To find which of 13 crystals that contain indium reaches a mean nearest-neighbour distance of 3.238 Å to within 0.040 Å, candidates were calculated in turn using PBEsol as implemented in the unnamed code. The following table lists the candidates with their previously known mean atomic masses.

| candidate | structure | mean atomic mass (u) |
|---|---|---|
| InPbI3 | Cmcm | 140.5 |
| In2NiH4 | I4/mmm | 41.8 |
| Al3InC2O2 | P3m1 | 31.5 |
| Ga3In5Ni4 | P-43m | 84.8 |
| LiIn | P4/mmm | 60.9 |
| InSbAsP | Pmm2 | 85.6 |
| Al2InB3As6 | Cm | 54.2 |
| Sr2InSbS6 | Pmm2 | 60.4 |
| TiIn | Pmma | 81.3 |
| InFeAgPd | F-43m | 96.2 |
| In5P3N2 | R3m | 69.5 |
| AlGaIn2As4 | Pm | 78.3 |
| LiIn2Ge | Heusler | 77.3 |

Among crystals that contain indium, a higher mean atomic mass has in earlier results mostly gone with a larger mean nearest-neighbour distance, which served as a guide in choosing the next candidate.

Starting with In5P3N2, the calculation gives a mean nearest-neighbour distance of 2.317 Å.

As the value is below the target, InPbI3 is chosen next for its higher mean atomic mass of 140.5 u, and it gives 3.226 Å.

Its result meets the target of 3.238 Å within the tolerance, which identifies it as the crystal sought.